Matching a wanted effective electron mass within a set of crystals that contain mercury

Which of these 12 crystals that contain mercury has an effective electron mass of 0.676 mₑ, within 0.020 mₑ? To find out, we calculate the effective electron mass candidate by candidate, with PBEsol in GPAW.

The following table gives the band gap for each candidate, as obtained in earlier calculations.

```
candidate,structure,band gap (eV)
Mg2Hg2OF6,Pmmn,2.0
Zn5HgTe6,Cm,0.9
Zn4HgTe5,I-4,0.8
MgZnHgTe3,Imm2,0.7
Cs2HgCl4,P2_1,3.0
Zn2HgSe3,Imm2,0.3
Hg3Pb3TeSe2S3,P31m,0.4
Cd2HgF6,C2/m,2.1
Mg3HgF8,Pmmm,2.8
ZnHgSnSeS3,P1,1.0
BaHgCl2F2,R-3m,2.4
K8ZnHgAs2P2,Pm,0.8
```

Earlier results for crystals that contain mercury show that those with a larger band gap mostly have a larger effective electron mass. We use this to guide the choice of candidates.

The calculation for Hg3Pb3TeSe2S3 comes first and gives 0.193 mₑ.

That lies below the target, so we look for a larger band gap. The choice is Cd2HgF6, whose band gap is 2.1 eV, and the result is 0.352 mₑ.

The result is below the target. We therefore choose a candidate with a larger band gap, namely Mg3HgF8 at 2.8 eV, and obtain 0.686 mₑ.

This is close enough to the target, so we have found the crystal in question.